## Which of the crystals of space group I4mm reaches the wanted maximum zone-centre phonon frequency without LO shift?

Which of 14 crystals of space group I4mm has a maximum zone-centre phonon frequency without LO shift of 370.5 cm⁻¹, within 20.0 cm⁻¹? We calculate the maximum zone-centre phonon frequency without LO shift one candidate at a time with SevenNet-0 in SevenNet 0.13.0.

The table shows the mean nearest-neighbour distance of every candidate, taken from earlier calculations.

```
candidate,mean nearest-neighbour distance (Å)
LuYMgO4,2.02
Hg2IF,2.39
Sr2CaZr2O7,2.19
HfPtBi,2.90
BaLaAlO4,2.14
NiIrRuSi6,2.39
SrTi2PbO6,2.03
CaLaAlO4,2.06
LaAlPbO4,2.11
CuRh2Mo2,2.70
RuWO5,1.87
Ba3SrZr2Hf2O12,2.27
SrTiCuO4,2.02
SrLaAlO4,2.10
```

For crystals of space group I4mm, earlier results show that the maximum zone-centre phonon frequency without LO shift mostly falls as the mean nearest-neighbour distance rises, with a larger mean nearest-neighbour distance giving a lower maximum zone-centre phonon frequency without LO shift. This steers the search.

For SrTiCuO4, the first candidate, we get 714.9 cm⁻¹. We are above the target and move to a larger mean nearest-neighbour distance: Hg2IF, at 2.39 Å, yields 373.9 cm⁻¹. This crystal meets the criterion, and the search closes.